Question: which of 12 crystals that contain aluminium has an effective electron mass of 0.328 mₑ, within 0.040 mₑ? The effective electron mass is calculated with r2SCAN in VASP 6.6.1, one candidate at a time. The minimum direct gap of every candidate is known from earlier calculations and listed below.

\begin{tabular}{lrr}
\hline
candidate & structure & minimum direct gap (eV) \\
\hline
AlAsO4 & P3\_121 & 5.0 \\
AlCdAgTe3 & Cm & 0.9 \\
Y3Al3Ga2N8 & Pm & 2.3 \\
Al2GaSb2P & Imm2 & 0.9 \\
Al3InS6 & Cm & 1.8 \\
Al2CdTe4 & I-4 & 2.2 \\
AlGaO3 & R-3c & 3.7 \\
AlBAs2 & I2\_12\_12\_1 & 1.2 \\
YSc3Al2O9 & P3m1 & 3.5 \\
Sc2AlGaO6 & P-6m2 & 4.0 \\
LaYAl2O6 & R32 & 5.1 \\
AlHgNO & Pmma & 2.3 \\
\hline
\end{tabular}

Among crystals that contain aluminium, those whose minimum direct gap is larger have mostly shown a larger effective electron mass in earlier results. The search uses this as a guide.

1. The search starts with AlCdAgTe3, which gives 0.125 mₑ.
2. To go up, the next choice is Al3InS6, whose minimum direct gap of 1.8 eV is larger. It gives 0.556 mₑ.
3. Linear estimate: a minimum direct gap of about 1.3 eV. Nearest remaining candidate AlBAs2 (1.2 eV), result 0.347 mₑ.

This crystal is the one the search was looking for.